Finding the share of Se replaced by Te that gives PdSbSe (P2_13) a chosen lattice parameter a

At which share of Se replaced by Te does the lattice parameter a of PdSbSe (P2_13) come to 6.5120 Å? The tolerance is 0.0100 Å. To answer this, I ran r2SCAN calculations in VASP 6.6.1. Runs are possible only at the following settings: 0, 25, 50, 75 and 100 %.

A first run is made at 75 %. It gives 6.5602 Å. This value is too high. One run does not show which way to go. So a second run is made at 25 %. It gives 6.4493 Å. A linear estimate from the last two runs puts the target near 53 %. The closest setting I can use is 50 %. The result there is 6.5068 Å. This value is close enough to 6.5120 Å. No further runs are needed.